Setting the lattice parameter a of Bi2SeO2 (I4/mmm) through the share of Bi replaced by Y

The task is to find the share of Bi replaced by Y at which Bi2SeO2 (I4/mmm) has a lattice parameter a of 3.891 Å, within 0.004 Å. I use r2SCAN calculations in the unnamed plane-wave code for it. I can run the calculations at 0, 25, 50, 75 and 100 % and at no other settings.

The first result, at 75 %, is 3.835 Å. Too low so far, and one point does not show which way to move. A second run at 100 % gives 3.820 Å. The value gets worse, so the direction is wrong. At 50 %, on the other side, I get 3.860 Å. A straight line through the last two runs reaches the target at about 11 %. The nearest setting available is 0 %, and it gives 3.893 Å. It falls within the tolerance, which ends the search after four runs.